**The biaxial strain in the (0001) plane at which NaAuC2N2 (R-3) reaches the wanted minimum direct gap**

For NaAuC2N2 (R-3), we want a minimum direct gap of 1.51 eV (within 0.01 eV) and ask which biaxial strain in the (0001) plane gives it. Calculations with WC in SIESTA were used to find out. Before these calculations, the crystal structures had been relaxed with r2SCAN. The calculations could be done at -1, -0.5, 0, +0.5 and +1 % only.

The first run, at -0.5 %, gives 1.34 eV. That falls short of the target. To find out which direction helps, we made a second run at 0 % and got 1.40 eV. A linear estimate based on the last two runs gives about +0.92 %. We ran +1 %, as close to that as possible, and obtained 1.51 eV. That is within the tolerance, so the search stops here.

All of the runs described so far are summarised in the table below, in the order in which they were made.

| strain (%) | minimum direct gap (eV) |
|---|---|
| -0.5 | 1.34 |
| 0 | 1.40 |
| 1 | 1.51 |